### Finding the share of S replaced by Se that gives Cd4TeS3 (Pmm2) a chosen lattice parameter c

We want to find the share of S replaced by Se at which Cd4TeS3 (Pmm2) has a lattice parameter c of 6.1421 Å, give or take 0.0100 Å. To do so, we run calculations with PBE in VASP. It helps to keep in mind that the calculations cover just 0, 33.3, 66.7 and 100 %, and nothing beyond these settings.

The search opens at 100 %, with a result of 6.2890 Å.
The first run already used a setting at one end of the available range, and its result came out too high. That leaves only settings on one side to try, so the next run uses 33.3 %. It gives 6.1398 Å.
This run, at 33.3 %, gives 6.1398 Å and meets the target. In all, two runs were needed.
Interpolated between the runs, the point of exactly 6.1421 Å lies near 34.3 %.